### Matching a required Fermi velocity among crystals of space group P3m1

The task is to find, among 12 crystals of space group P3m1, one with a Fermi velocity of 2.5 ×10⁵ m/s within 0.2 ×10⁵ m/s. Candidates are calculated one by one with r2SCAN in the unnamed code. The geometries used here had been relaxed with PBEsol.

The mean atomic mass of the candidates, known in advance, is listed below.

| candidate | mean atomic mass (u) |
|---|---|
| LiNiSO | 28 |
| LiVSO | 26 |
| AlCuAg2 | 77 |
| GaCuO2 | 41 |
| SnTeSe | 108 |
| WSiC2 | 59 |
| CoNiPd | 75 |
| CuAg2Ru | 95 |
| MnFeNi | 56 |
| TiCo2Cu | 57 |
| CrMoCN | 43 |
| TaCo2Cu | 91 |

Among crystals of space group P3m1, a higher mean atomic mass has mostly gone with a higher Fermi velocity in earlier results, and the search uses this as a guide. The calculation for TaCo2Cu comes first and yields 3.6 ×10⁵ m/s. Since the value lies above the target, AlCuAg2 is chosen next for its lower mean atomic mass of 77 u. It yields 9.1 ×10⁵ m/s. This goes against the rule of thumb: the value for AlCuAg2 lies further from the target. Other factors besides the mean atomic mass play a part. Since the value lies above the target, LiVSO is chosen next for its lower mean atomic mass of 26 u. It yields 2.6 ×10⁵ m/s. Its result meets the target of 2.5 ×10⁵ m/s within the tolerance, and the search among the crystals ends.